# Biaxial strain in the (10-10) plane needed for a target minimum optical phonon frequency in Li2ICl (R-3m)

Target: minimum optical phonon frequency of Li2ICl (R-3m) at 68.1 cm⁻¹ ± 0.6 cm⁻¹. Variable: biaxial strain in the (10-10) plane. Method LDA, program VASP 6.6.1. Runs are available only at -3.6, -2.4, -1.2 and 0 %.

Run 1, at 0 %: 79.3 cm⁻¹. Result of the first run is above the target. That run already sat at the limit of the range, so the search can only move one way. −1.2 % gives 78.5 cm⁻¹. Continue further, to −3.6 %: 67.9 cm⁻¹. This is within the tolerance around the target of 68.1 cm⁻¹, so the search ends here after three runs.